# Steering the density of GaInP2 (P-4m2) with the biaxial strain in the (001) plane

At what biaxial strain in the (001) plane does the density of GaInP2 (P-4m2) reach 4.307 g/cm³, within 0.008 g/cm³? Calculations with GFN1-xTB in tblite answer the question. The calculations could be run only at -2, -1, 0, +1 and +2 %.

At 0 %, the first calculation yields 4.252 g/cm³. The result is too low. Basic physics says that stretching a crystal usually lowers its density. This makes -2 % the sensible next setting. It returns 4.332 g/cm³. Following a straight line through the last two points leads to about -1.4 %. The nearest setting on offer is -1 %, and it yields 4.292 g/cm³. The target of 4.307 g/cm³ sits between two neighbouring settings, -2 % and -1 %. Both results stay outside the tolerance. So the search ends without a hit. The closest result belongs to -1 %: 4.292 g/cm³. A straight line between the two points meets the target at about -1.4 %.